**Finding the isotropic strain that gives CdSe (wurtzite) a set width of the top valence band**

We want to find the isotropic strain at which the width of the top valence band of CdSe (wurtzite) reaches 1.61 eV, within 0.01 eV. We answer this with calculations using LDA in the unnamed code. Only the following settings are possible for the runs: 0, +1.2, +2.4 and +3 %.

The first run is at +2.4 %. It gives 1.66 eV. The value is too high. With only one run, we do not know which direction helps. We try 0 % next and get 1.88 eV. A straight line through the last two runs reaches the target at about +2.95 %. The nearest setting we can use is +3 %. It gives 1.61 eV. This result is within the tolerance. The search took three runs in total.